Looking through films with (110) faces for a suitable surface energy

The task is to find which of 10 films with (110) faces comes to a surface energy of 0.349 J/m², allowing 0.070 J/m². The candidates are calculated with PET-OMat-S+D3(BJ) in UPET, one at a time. The table below lists the mean nearest-neighbour distance of each candidate, taken from earlier calculations.

```
candidate     crystal structure    film  mean nearest-neighbour distance (Å)
CsCl(110)             rock salt  12.5 Å                               3.4201
CdTe(110)           zinc blende   9.3 Å                               2.7915
ZnO(110)            zinc blende   4.9 Å                               1.9151
LiPN2(110)                I-42d   6.4 Å                               1.6922
InAs(110)           zinc blende  17.2 Å                               2.6408
GaN(110)            zinc blende   9.5 Å                               1.9160
InAgSe2(110)              I-42d   6.4 Å                               2.5736
CdSe(110)           zinc blende   6.6 Å                               2.6186
GaP(110)            zinc blende   5.8 Å                               2.3433
GaAlAs2(110)              I-42d  10.0 Å                               2.4465
```

For films with (110) faces, previous calculations suggest that a larger mean nearest-neighbour distance usually goes together with a smaller value of the surface energy. The search made use of this trend. Starting with LiPN2(110), the surface energy comes out as 2.374 J/m². The result lies above the target, so CsCl(110) is tried next, as its mean nearest-neighbour distance is larger (3.4201 Å). It gives 0.260 J/m². The value is too low. The next choice is therefore CdTe(110), which has a smaller mean nearest-neighbour distance of 2.7915 Å, and its result is 0.352 J/m². The result is within the tolerance, which means this crystal is the answer, found after three runs.